Candidate crystals that contain silicon for a prescribed minimum direct gap

Out of 12 crystals that contain silicon, one is sought whose minimum direct gap equals 2.293 eV within 0.100 eV. The minimum direct gap is computed candidate by candidate with r2SCAN+rVV10 in VASP 6.6.1. The crystal structures were relaxed beforehand with PBEsol.

The following table gives the known mean atomic mass of each candidate.

| candidate | structure | mean atomic mass (u) |
|---|---|---|
| Si5GeC6 | P3m1 | 24 |
| Si3SnO8 | C2 | 28 |
| Cu2HgSiSe4 | I-4 | 84 |
| SiGe5N8 | I-4 | 36 |
| ZrSi3C4 | R3m | 28 |
| SiGe3 | P-6m2 | 61 |
| Cd4SiS6 | Cc | 61 |
| Zr2HfSiO8 | Pmm2 | 43 |
| Si2GePbO8 | C2 | 39 |
| HfSi3O8 | C2 | 33 |
| Si3Ge3N8 | C2 | 30 |
| Si7Ge5 | Cm | 47 |

Earlier work on crystals that contain silicon links the mean atomic mass to the minimum direct gap inversely. Where the mean atomic mass is higher, the minimum direct gap mostly falls. This guides the selection.

The calculation begins with Cu2HgSiSe4 and yields 0.456 eV. Too low a value calls for a lower mean atomic mass. The candidate SiGe3, with 61 u, is calculated next and gives 0.570 eV. The value falls short of the target, so the search moves to a lower mean atomic mass. The next candidate, Si2GePbO8, has 39 u. It yields 2.442 eV. Fitting a straight line through the last two results points to a mean atomic mass of about 41 u. Zr2HfSiO8 is the closest candidate left, at 43 u, and gives 2.425 eV. This result is too high. A crystal with a higher mean atomic mass is taken next. This is Si7Ge5, with a mean atomic mass of 47 u, and it gives 1.212 eV. The search ends without a match. The results so far and the rule that guided the search put the mean atomic mass of the wanted crystal between 43 u and 47 u. None of the untried candidates falls in that range. The closest result was that of Zr2HfSiO8, at 2.425 eV.